Among 15 crystals that contain tungsten, we are looking for a formation energy of -0.987 eV/atom, within 0.080 eV/atom, calculating one candidate after another with PBEsol in VASP. For each candidate, the mean nearest-neighbour distance is known from calculations done before. The values are:

| candidate | structure | mean nearest-neighbour distance (Å) |
|---|---|---|
| Ti3WSi4 | Pm | 2.4565 |
| TiAl4W | Amm2 | 2.6706 |
| NbWMo2Ge8 | Pmmm | 2.6853 |
| TiCuPtW | P4mm | 2.6148 |
| AlW3 | Pm-3n | 2.5520 |
| TaWMo4 | Cmme | 2.7056 |
| Ta2NbAl2W3 | C2 | 2.5923 |
| MgZnW2O8 | P2 | 1.8811 |
| ZrWN2 | P4/mmm | 2.2113 |
| Ga12W | Im-3 | 2.7444 |
| W2TeO9 | P-3m1 | 1.8972 |
| HfIn2WO7 | Cm | 1.9573 |
| Pt2WMo | P4/mmm | 2.7081 |
| Ag3Ir3W4Mo2 | Pm | 2.7105 |
| W3Si2Ge4 | Fmm2 | 2.6365 |

Previous calculations on crystals that contain tungsten show a pattern: where the mean nearest-neighbour distance is larger, the formation energy is mostly higher as well. This steers our choice. Starting with HfIn2WO7, we get a formation energy of -2.094 eV/atom. To bring the value up to the target, we chose a crystal with a larger mean nearest-neighbour distance, namely Ti3WSi4 at 2.4565 Å. The result is -0.653 eV/atom. Too high. Going to a smaller mean nearest-neighbour distance, we tried ZrWN2 (2.2113 Å) and got -0.949 eV/atom. So this is the crystal we were looking for, and the search ends after three runs.